**How the strain along [100] under uniaxial stress changes the volume per atom of Sn4Se3S5 (Cm)**

We want the volume per atom of Sn4Se3S5 (Cm) to equal 24.57 Å³, within 0.02 Å³. The setting we vary is the strain along [100] under uniaxial stress. Each run is a PBEsol calculation in VASP. Keep in mind that only a few settings are available. They are -1.6, -0.8, 0, +0.8 and +1.6 %.

First we try 0 %. We obtain 24.37 Å³.

The current value is too low. Here the physics helps, since stretching a crystal usually gives it more volume. The next setting is therefore +1.6 %. It gives 24.58 Å³.

This value lies within the tolerance. The search ends after two runs.

We can also estimate the exact setting. Interpolating between the runs, exactly 24.57 Å³ is reached at about +1.524 %.